**Finding a specified maximum zone-centre phonon frequency without LO shift among crystals that contain germanium**

The question is which of 14 crystals that contain germanium has a maximum zone-centre phonon frequency without LO shift of 390.31 cm⁻¹, within 20.00 cm⁻¹. We calculate the maximum zone-centre phonon frequency without LO shift for one candidate at a time, with PBE+D3(BJ) in CP2K.

The following table gives, for each candidate, the volume per atom as found in earlier calculations.

| candidate | volume per atom (Å³) |
|---|---|
| GeSn2C (P-4m2) | 22.3 |
| Ag2HgGe (F-43m) | 18.9 |
| Ge3Pb (P3m1) | 27.6 |
| SiGe9 (I-4m2) | 23.0 |
| SiGeO4 (Cmmm) | 8.8 |
| ZnGeN2 (P-6m2) | 13.2 |
| Ba3Ge2 (P4_32_12) | 34.8 |
| Ge3Sn (P3m1) | 26.3 |
| Ge2SeS3 (P3m1) | 20.1 |
| GePb4C3 (P-43m) | 22.4 |
| SiGeSn2 (P-4m2) | 28.2 |
| GePbP2 (R3m) | 27.3 |
| GePb4C3 (P-4m2) | 22.2 |
| GeSn (Pmma) | 29.4 |

Earlier results for crystals that contain germanium show that those with a larger volume per atom mostly have a lower maximum zone-centre phonon frequency without LO shift. This guides the choice of the next candidate.

We begin with GeSn2C. Result: 458.65 cm⁻¹. That is too high, so a crystal with a larger volume per atom is next: Ge3Sn, with a volume per atom of 26.3 Å³. It gives 264.56 cm⁻¹. A straight line through the last two results puts the target at a volume per atom of about 23.7 Å³. Of the remaining candidates, SiGe9 (23.0 Å³) comes nearest. It gives 385.69 cm⁻¹. This crystal is therefore the one we were looking for, and the search ends after three runs.